Searching crystals that contain aluminium for a given effective hole mass

The question: which of 12 crystals that contain aluminium has an effective hole mass of 0.45 mₑ, within 0.04 mₑ? We calculate the effective hole mass with PBEsol in VASP 6.6.1, one candidate at a time.

The table lists the band gap of each candidate, as known from earlier calculations.

| candidate | band gap (eV) |
|---|---|
| Al6GaN7 (R3m) | 2.750 |
| AlGa2As2P (I-4m2) | 1.271 |
| Al5In3Sb4As2P2 (Cm) | 0.454 |
| AlInCdTe2S2 (C2) | 1.098 |
| LaAl2Cu3O6 (C2/m) | 2.021 |
| ScZnAlSnN4 (Pm) | 0.791 |
| AlB2As3 (I-4m2) | 0.457 |
| Y2AlGaO6 (R-3) | 4.957 |
| Sc2AlGaAs4 (Amm2) | 0.465 |
| GaAl3As4 (Cc) | 1.297 |
| Al5In3As8 (P3m1) | 0.559 |
| ScAlGa3InN6 (R3) | 1.816 |

We can use a trend from earlier results. For crystals that contain aluminium, the effective hole mass is mostly larger where the band gap is larger.

Starting with AlB2As3, we get 0.24 mₑ.

Too low, so we move to a larger band gap and try ScZnAlSnN4 (0.791 eV), which gives 0.44 mₑ.

Close enough to 0.45 mₑ. This crystal is the one we were after.